### Which of the crystals that contain carbon reaches a wanted density

Among 16 crystals that contain carbon, I search for a density of 7.853 g/cm³ within 0.400 g/cm³, using vdW-DF-C09 in SIESTA for one candidate after another.

The table gives the known mean atomic mass of each candidate.

| candidate | structure | mean atomic mass (u) |
|---|---|---|
| GePb3C2 | Imm2 | 119.7 |
| Hf5Al2C3 | R-3m | 98.2 |
| Zr5Al2C3 | R-3m | 54.6 |
| CaCO3 | R-3c | 20.0 |
| WC | WC type | 97.9 |
| Si2CO6 | C2 | 18.2 |
| Pd2BC2 | I4/mmm | 49.5 |
| Ge5C3 | P-43m | 49.9 |
| Ti5Al2C3 | R-3m | 32.9 |
| TaC | zinc blende | 96.5 |
| HfSiC2 | P-4m2 | 57.6 |
| TiSi4C5 | I-4m2 | 22.0 |
| Ge4Pb7C3 | R3m | 126.9 |
| VWC2 | Pmm2 | 64.7 |
| Ge2Sn2C | Cm | 78.9 |
| Si3C | P3m1 | 24.1 |

My choice was guided by earlier results for crystals that contain carbon. In these, a higher mean atomic mass mostly comes with a higher density. I start with CaCO3, whose density comes out at 2.748 g/cm³. Too low, so next comes VWC2 with a higher mean atomic mass of 64.7 u, giving 10.970 g/cm³. A linear estimate gives a mean atomic mass of about 47.8 u. The nearest remaining candidate is Pd2BC2 with 49.5 u, and its result is 7.984 g/cm³. This is the crystal I was looking for.